Using rev-vdW-DF2 in CP2K, I search for the biaxial strain in the (010) plane at which the band gap of SeBr (Aea2) equals 0.72 eV, within 0.01 eV. For this question, I am limited to -0.8, 0, +0.8 and +1.6 %.

I start with a run at 0 % and obtain 0.75 eV. The value is too high. With only one run I cannot tell in which direction to move, so I try +1.6 % next and obtain 0.81 eV. The linear estimate from the last two runs puts the target at about -0.80 %. The nearest setting I can use is -0.8 %, and there I get 0.72 eV. This is within the tolerance, so the search ends here.